Problem: at which biaxial strain in the (001) plane does the volume per atom of BaCaW2O8 (I-4) reach 14.742 Å³, within 0.010 Å³? Calculations with PBEsol in VASP answer this. Runs can be carried out at -1.5, -1, -0.5 and 0 % and at no other setting.

First run: 0 %, result 14.819 Å³. The value so far is too high. Since stretching a crystal usually gives it more volume, the next run uses -0.5 %. It gives 14.745 Å³. This meets the target 14.742 Å³ within the tolerance. The search ends, having taken two runs.